For W2Se3S (P-3m1), the pressure that gives a band gap of 0.78 eV, within 0.01 eV, is sought with GFN1-xTB calculations in tblite. Runs can be made at 0, 0.5, 1 and 1.5 GPa and at no other settings.

A first calculation at 0 GPa yields 0.87 eV.

The first run used the extreme setting and gave a value that is too high, so only settings on one side remain. The next is 1 GPa, which gives 0.79 eV.

The result lies within tolerance, and the search is complete after two runs.